The question is which of 12 crystals that contain tellurium has a band gap of 1.35 eV, within 0.06 eV. The band gap is calculated with PBEsol in Quantum ESPRESSO 7.5, for one candidate at a time. All structures had first been relaxed with PBE. The candidates and their known values of mean atomic mass are shown below.

| candidate | mean atomic mass (u) |
|---|---|
| ZnCd2Te3 (P6_3mc) | 112 |
| CdHg3Te3S (Pmm2) | 141 |
| SrLi3AlTe4 (P-43m) | 72 |
| SrCaTeS (R3m) | 72 |
| ZnHg2Te3 (Imm2) | 142 |
| Mg3Cd5Te8 (Amm2) | 103 |
| Cd5Te4Se (R3m) | 115 |
| ZnCd3TeSeS2 (Pm) | 84 |
| Sc2GeTe2Se2 (Imm2) | 82 |
| La2ZnP2Te (P-6m2) | 89 |
| Mg2TeSe (P-4m2) | 64 |
| ZrTe (WC type) | 109 |

The choice is guided by earlier results. For crystals that contain tellurium, those with a higher mean atomic mass mostly show a smaller band gap.

1. The search begins with Sc2GeTe2Se2, which gives 0.15 eV.
2. This lies below the target. A crystal with a lower mean atomic mass is tried next: Mg2TeSe, at 64 u. The result is 1.82 eV.
3. Since this is too high, SrLi3AlTe4 is chosen next. Its mean atomic mass, 72 u, is higher. It gives 1.33 eV.

This crystal is the one sought. The search took three runs.